### Adjusting the biaxial strain in the (001) plane to obtain the required in-plane stress in SnO (P4/nmm)

For SnO (P4/nmm), the biaxial strain in the (001) plane is sought at which the in-plane stress equals 4.8 GPa within 0.5 GPa. The search uses PBE+D3(BJ) as implemented in VASP 6.6.1. It should be borne in mind that the workflow permits runs at -3, -1.5, +1.5 and +3 % alone.

The search begins at −3 %, where the value is −5.4 GPa. The value so far is too low. Since more stretching needs more tensile stress, the next setting lies on the side this indicates, and −1.5 % gives −2.6 GPa. Fitting a straight line to the last two results puts the target at roughly +2.5 %. The closest setting that can be used is +3 %, and it gives 4.5 GPa. That lies within tolerance of the target of 4.8 GPa, and the search stops after three runs.